We look for the strain along [100] under uniaxial stress that gives Ta2WGe6 (C222) a volume per atom of 15.50 Å³, to within 0.02 Å³. Each run is a MACE-MPA-0 calculation in MACE 0.3.16. Only a limited set of settings is available. It consists of -4.5, -3, -1.5 and 0 %.

First try: -1.5 %. This gives 15.75 Å³. Our value is too high. Because stretching a crystal usually gives it more volume, the search moves toward -3 %. That run gives 15.61 Å³.

Next comes a linear estimate. The last two runs point to about -4.2 %. At -4.5 %, the closest setting, the result is 15.49 Å³. That is close enough to 15.50 Å³. The search stops after three runs.